**Finding the biaxial strain in the (100) plane at which MnFeCoPt (Pmmm) reaches a target maximum atomic spin moment**

This search varies the biaxial strain in the (100) plane for MnFeCoPt (Pmmm) until its maximum atomic spin moment comes within 0.007 μB of 2.749 μB. Each run uses PBEsol in VASP 6.6.1. Runs are possible only at -1, -0.5, 0, +0.5 and +1 %.

A run at 0 % opens the search with 2.710 μB. The value lies below the target, and a single point gives no direction. We therefore try +0.5 % and get 2.744 μB. This meets the target of 2.749 μB within the tolerance, and the search stops.